### Matching a prescribed maximum zone-centre phonon frequency without LO shift within crystals that contain barium

Among 11 crystals that contain barium, one with a maximum zone-centre phonon frequency without LO shift of 724 cm⁻¹ within 20 cm⁻¹ is sought. Candidates are calculated one after another using SevenNet-l3i5 in SevenNet 0.13.0. The mean nearest-neighbour distance of every candidate is known from earlier calculations and is given in the following table.

<table>
<tr><th>candidate</th><th>mean nearest-neighbour distance (Å)</th></tr>
<tr><td>Ba3HfPb2O9 (P4/mmm)</td><td>2.31</td></tr>
<tr><td>BaHfAl2O6 (R32)</td><td>2.01</td></tr>
<tr><td>Ba2NbBiO6 (Pmm2)</td><td>2.16</td></tr>
<tr><td>BaTiTe3 (P3m1)</td><td>3.00</td></tr>
<tr><td>BaVBi2 (I4/mmm)</td><td>3.14</td></tr>
<tr><td>Ba3ZrSnPbO9 (Amm2)</td><td>2.28</td></tr>
<tr><td>Ba2SrSn3O9 (Cmmm)</td><td>2.25</td></tr>
<tr><td>BaAlGaO3F2 (P-62c)</td><td>1.96</td></tr>
<tr><td>BaTaPO2 (P4/mmm)</td><td>2.35</td></tr>
<tr><td>Ba2YNbO6 (P4/mmm)</td><td>2.25</td></tr>
<tr><td>BaSc2NbO6 (R32)</td><td>2.04</td></tr>
</table>

For crystals that contain barium, previous results show a lower maximum zone-centre phonon frequency without LO shift in most cases where the mean nearest-neighbour distance is larger. This relation directs the search.

1. Calculated first, BaTaPO2 has a maximum zone-centre phonon frequency without LO shift of 374 cm⁻¹.
2. The value lies below the target. The search therefore moves to BaAlGaO3F2, with a smaller mean nearest-neighbour distance of 1.96 Å, and obtains 747 cm⁻¹.
3. A linear estimate from the last two results puts the target near a mean nearest-neighbour distance of 1.98 Å. The nearest remaining candidate is BaHfAl2O6, at 2.01 Å, which yields 723 cm⁻¹.

The result matches the target of 724 cm⁻¹ within the tolerance, so this is the crystal that was looked for.